# Finding a crystal with a target density of states near the Fermi level among films with (001) faces that contain germanium

Using VASP at the r2SCAN level, I search 13 films with (001) faces that contain germanium for a density of states near the Fermi level of 0.377 states/eV per atom, with a tolerance of 0.010 states/eV per atom, calculating one candidate at a time.

For each candidate, earlier calculations provide the mean nearest-neighbour distance, which I list below.

```
candidate         crystal structure    film  mean nearest-neighbour distance (Å)
TiTa2Si3Ge3(001)                 C2  13.3 Å                                 2.59
HfGe2(001)                     Cmcm   3.8 Å                                 2.60
HfTa2Ge6(001)                  C222  20.5 Å                                 2.67
Ta3Si5Ge(001)                    C2   6.6 Å                                 2.59
NiGe(001)                      Pnma  11.5 Å                                 2.33
BaPtGe(001)                   P2_13   6.7 Å                                 2.61
TiGe2(001)                     Fddd   8.7 Å                                 2.61
Ni2SiGe(001)                 P2_1/m  11.3 Å                                 2.29
TiSiGe(001)                    P2/c   4.2 Å                                 2.49
PtGe(001)                      Pnma   9.1 Å                                 2.48
RhGe(001)                      Pnma   6.5 Å                                 2.44
NiRuSiGe(001)                  P2_1   4.6 Å                                 2.35
GeC(001)                  rock salt  15.2 Å                                 2.15
```

For films with (001) faces that contain germanium, earlier results indicate that the density of states near the Fermi level is mostly higher where the mean nearest-neighbour distance is larger. This guides my choice.

The first candidate is HfGe2(001), for which I obtain 0.596 states/eV per atom.

The value lies above the target, so I select NiRuSiGe(001), with a smaller mean nearest-neighbour distance of 2.35 Å. I find 0.377 states/eV per atom.

This crystal is the one sought, as its value is close enough to 0.377 states/eV per atom to meet the tolerance.